Searching crystals that contain lanthanum for a target formation energy

The target is a formation energy of −0.8609 eV/atom with a tolerance of 0.1000 eV/atom, among 15 crystals that contain lanthanum. Calculations use SevenNet-l3i5 in SevenNet, one candidate at a time.

Earlier calculations give the mean nearest-neighbour distance of each candidate:

| candidate | structure | mean nearest-neighbour distance (Å) |
|---|---|---|
| La2LuAlO6 | P4/mmm | 2.11 |
| LaSc2AlO6 | P3m1 | 2.14 |
| La3Pd2 | R-3 | 3.01 |
| La3Pt2 | R-3 | 3.00 |
| La2TiGaS6 | Fm-3m | 2.56 |
| LaZrNO2 | Pmma | 2.17 |
| La2CdSiO6 | R-3 | 1.99 |
| BaNaLaTeO6 | F-43m | 2.16 |
| LaAlAu2O4 | C2/m | 2.03 |
| RbLaZr2O6 | P4/mmm | 2.26 |
| La5AlO9 | P3m1 | 2.32 |
| LaAuSn | P6_3mc | 2.96 |
| LaScTa2O8 | P2 | 1.99 |
| LaRu3Si2 | P6/mmm | 2.58 |
| NaLaRu2O6 | P4/mmm | 2.12 |

Earlier results for crystals that contain lanthanum show that those with a larger mean nearest-neighbour distance mostly have a higher formation energy. This guides the choice.

1. The first candidate is NaLaRu2O6, with a formation energy of −1.6457 eV/atom.
2. The last result is below the target, so La5AlO9 follows, whose mean nearest-neighbour distance of 2.32 Å is larger. It yields −3.1493 eV/atom.
3. The rule of thumb fails for La5AlO9, whose result is further from the target. Since the mean nearest-neighbour distance does not tell the whole story, the search continues. To raise the value, the next choice has a larger mean nearest-neighbour distance: La3Pd2, with 3.01 Å, giving −0.6742 eV/atom.
4. A straight line through the last two results puts the target at a mean nearest-neighbour distance of about 2.96 Å. Of the remaining candidates, LaAuSn comes nearest (2.96 Å) and gives −0.8813 eV/atom.

The result meets the target, so this crystal ends the search.